**Finding a crystal with a set formation energy among crystals that contain silver**

Which of 15 crystals that contain silver has a formation energy of -1.0489 eV/atom, within 0.0400 eV/atom? To answer this, the formation energy was calculated one candidate at a time using PET-MAD-S 1.6 in UPET 0.3.1.

Each candidate is listed below together with its mean atomic mass, which was known in advance.

```
candidate              mean atomic mass (u)
AgIrRuMo (P3m1)                      124.28
Ba2Ag2SeC (P-6m2)                     96.90
Y2MgAg2Sn (P3m1)                      89.43
AgHF2 (R-3m)                          36.72
Ag3Au (P4/mmm)                       130.15
Ag10P2S8I3Cl (Cm)                     75.55
InAgAu (half-Heusler)                139.89
Zn2AlAgSe3S (Cm)                      66.82
Li2AlAgN2 (Pmn2_1)                    29.46
In8CuAg3 (C222)                      108.81
ZnCuAgPt (Pmm2)                      107.97
Y3AgAs2Te2 (P-4m2)                    97.45
CaAg2S2 (P-3m1)                       63.99
LiAg3 (P6_3/mmc)                      82.64
AgAuCl2 (R-3m)                        93.94
```

Among crystals that contain silver, previous results suggest that when the mean atomic mass is higher, the formation energy is mostly higher too, so this relation was used to select candidates.

The first calculation was done for Zn2AlAgSe3S, and the result is -0.8336 eV/atom. This is too high, so the next candidate should have a lower mean atomic mass: CaAg2S2, with a mean atomic mass of 63.99 u, which gives -1.0580 eV/atom. This meets the target of -1.0489 eV/atom within the tolerance, so the search ends with this crystal after two runs.